# Finding the thickness of a film with (001) faces at which FeNi (Pmma) reaches a target net spin moment per atom

For FeNi (Pmma), I determine with PBEsol calculations in Quantum ESPRESSO the thickness of a film with (001) faces at which the net spin moment per atom comes to 1.649 μB within 0.004 μB. For this question I was limited to 4.3, 8.6, 12.9 and 17.2 Å.

A first calculation at 12.9 Å results in 1.659 μB. The value lies above the target. With only one point I cannot tell the direction, so I try 17.2 Å next and obtain 1.650 μB. The result agrees with 1.649 μB within the tolerance, which concluded the search. In total I made two runs.